### Searching for a wanted minimum direct gap across crystals of three elements

Among 13 crystals of three elements, we look for one whose minimum direct gap comes to 1.25 eV, allowing 0.06 eV either way. We calculate the minimum direct gap with G0W0@PBEsol in VASP 6.6.1, one crystal at a time. These calculations did not relax the structures themselves. The structures had already been relaxed with rev-vdW-DF2. For each candidate, the mean atomic mass is already available. The table below lists it.

```
candidate          mean atomic mass (u)
CdSn3O4 (Cm)                       66.6
TiGeO4 (P-4m2)                     30.7
GeSnS2 (P2_1/m)                    63.9
Ga2PCl (R3m)                       51.5
Ge2SeS (Pmc2_1)                    64.1
MgCdO2 (P4/nmm)                    42.2
B2PN (Pmm2)                        16.7
Ge2As2Te5 (P-3m1)                 103.7
Sc2Ge2S5 (P-3m1)                   43.9
W3MoSe8 (Pmm2)                    106.6
GeSnSe2 (P2_1/m)                   87.3
Mo2TeSe3 (P3m1)                    92.7
Mo2Te3Se (P3m1)                   108.9
```

Earlier results for crystals of three elements show that those with a higher mean atomic mass mostly have a smaller minimum direct gap. We can use this to guide our choice among the candidates. First we take MgCdO2, for which the minimum direct gap is 2.54 eV. To bring the value down, a crystal with a higher mean atomic mass is needed. GeSnSe2, with a mean atomic mass of 87.3 u, gives 1.02 eV. Since the value is too low, a crystal with a lower mean atomic mass is chosen next. This is CdSn3O4, with 66.6 u, and it gives 1.30 eV. Because this result is within the tolerance, this crystal is the one we were looking for.